**The shortest interatomic distance of TiC (rock salt) as a function of uniaxial strain along z**

At which uniaxial strain along z does the shortest interatomic distance of TiC (rock salt) come to 2.163 Å, within 0.003 Å? We answer this with r2SCAN calculations in the unnamed code. Calculations are available only at -3, -1.5, -1 and 0 %.

At -3 %, the first calculation yields 2.099 Å.

It is known that stretching a crystal usually moves its atoms apart. As the result was too low, the search moved to -1 % and obtained 2.142 Å.

A straight line through the two most recent points meets the target near -0.02 %. The run at 0 %, the nearest possible setting, yields 2.164 Å.

With this, the search for 2.163 Å is complete after three runs.